## The volume per atom of crystals that contain aluminium and the search for a target value

Which of 11 crystals that contain aluminium has a volume per atom of 32.1 Å³, within 0.5 Å³? To answer this, the volume per atom was calculated one candidate at a time using CHGNet 0.3.0 in the chgnet package. The table below lists the known mean atomic mass of all the candidates.

| candidate | structure | mean atomic mass (u) |
|---|---|---|
| ScAl3C3 | P6_3/mmc | 23.13 |
| Al3GaO6 | R3 | 24.67 |
| AlGaInN3 | Cmc2_1 | 42.26 |
| Al4C3 | R-3m | 20.57 |
| Al3AsP2 | Imm2 | 36.30 |
| Al2Ir | antifluorite | 82.06 |
| MnAlNi2 | Heusler | 49.83 |
| Al5In3Sb8 | Cm | 90.84 |
| Al2Au | antifluorite | 83.64 |
| AlGaIn2P4 | R3m | 56.28 |
| AlAg | Cmmm | 67.43 |

For crystals that contain aluminium, earlier results indicate that a higher mean atomic mass usually goes together with a larger volume per atom. This helped in deciding which candidate to try.

I started with AlGaInN3, and its volume per atom comes out as 12.6 Å³. Because the last result is too low, Al5In3Sb8 was taken next, as its mean atomic mass of 90.84 u is higher, and the calculation gives 32.3 Å³. Since this result lies within the tolerance, this crystal is the one being looked for, and the search was complete after two runs.